Which of the crystals of space group I-4m2 comes closest to a target degree of spin polarisation near the Fermi level

Among 9 crystals of space group I-4m2, which one reaches a degree of spin polarisation near the Fermi level of 92 %, within 3 %? Candidates are calculated one by one with PBEsol in VASP 6.6.1. For the structures themselves, a prior relaxation with PBE was used.

Already known for every crystal is the mean atomic mass, given in the table below.

| candidate | mean atomic mass (u) |
|---|---|
| FeNiB2 | 34.0 |
| TiVO4 | 27.1 |
| LaFePtGe2 | 107.0 |
| TiTaO4 | 48.8 |
| HfCoNiSi2 | 70.5 |
| FePdB2 | 46.0 |
| TiNbO4 | 34.1 |
| ZrTaCoSi2 | 77.5 |
| FeCoB2 | 34.1 |

Earlier results for crystals of space group I-4m2 show that those with a higher mean atomic mass mostly have a lower degree of spin polarisation near the Fermi level, which helps guide the choice. I began with LaFePtGe2 and got a degree of spin polarisation near the Fermi level of 40 %. Since the result is below the target, I picked HfCoNiSi2, with a lower mean atomic mass of 70.5 u, and got 2 %. Here HfCoNiSi2 breaks the rule of thumb, moving away from the target, so more than mean atomic mass matters. With the last result too low, TiVO4 follows (mean atomic mass 27.1 u, which is lower), and it gives 93 %. It falls within the tolerance, so the crystal has been found.